### The share of Te replaced by Se at which TaCu3Te4 (P-43m) reaches a given formation energy

The question here is what share of Te replaced by Se brings the formation energy of TaCu3Te4 (P-43m) to -0.4151 eV/atom, within 0.0100 eV/atom. Runs with PBEsol in VASP 6.6.1 are used to find it. The data set contains runs for 0, 25, 50, 75 and 100 %, and for no other settings.

A first run is made at 25 %. It gives -0.2831 eV/atom. This is too high. With one run it is not yet clear which way to go, so a second run is made at 0 %. It gives -0.2193 eV/atom.

Following a straight line through the two most recent runs, the target would be met at roughly 77 %. At 75 %, the nearest setting, the result is -0.4157 eV/atom. That lies close enough to the target of -0.4151 eV/atom, so no further runs are needed.